**Gallium-doped crystals: search by maximum gap near the Fermi level**

Target: a maximum gap near the Fermi level of 0.56 eV ± 0.10 eV, among 12 gallium-doped crystals. Each maximum gap near the Fermi level is calculated individually with HSE06 in the unnamed code.

Earlier calculations give the following values of distance to the site's neighbours for the candidates.

```
candidate  crystal structure                      defect  mean distance to neighbours (Å)
InAg2BSe4                I-4  Ga-doped, cell of 32 atoms                             2.45
CaTiGeO5                C2/c  Ga-doped, cell of 32 atoms                             1.84
InBiO3                   R3c  Ga-doped, cell of 40 atoms                             2.06
Al3InBAs5                R3m  Ga-doped, cell of 40 atoms                             2.42
ScZn3AlO6                R3m  Ga-doped, cell of 44 atoms                             1.88
ZnGeP2                 I-42d  Ga-doped, cell of 40 atoms                             2.38
CdAg2SiS4             Pmn2_1  Ga-doped, cell of 32 atoms                             2.28
Al2Ru                   Fddd  Ga-doped, cell of 48 atoms                             2.64
AlAg2BS4                 I-4  Ga-doped, cell of 40 atoms                             2.26
BN                  wurtzite  Ga-doped, cell of 72 atoms                             1.79
In2CdO4               spinel  Ga-doped, cell of 56 atoms                             2.03
Ca2Sn3O8                C2/m  Ga-doped, cell of 26 atoms                             1.99
```

Among gallium-doped crystals, a larger distance to the site's neighbours has mostly gone with a smaller maximum gap near the Fermi level in earlier results. The search uses this to pick candidates. We start with Ga-doped CdAg2SiS4. Its maximum gap near the Fermi level comes out as 2.13 eV. That is too high, so a crystal with a larger distance to the site's neighbours comes next: Ga-doped InAg2BSe4, with a distance to the site's neighbours of 2.45 Å. It gives 1.61 eV. Since the value is too high, we choose Ga-doped Al2Ru, whose distance to the site's neighbours is larger at 2.64 Å. The result is 0.59 eV. The search therefore ends here, with this crystal as the one sought.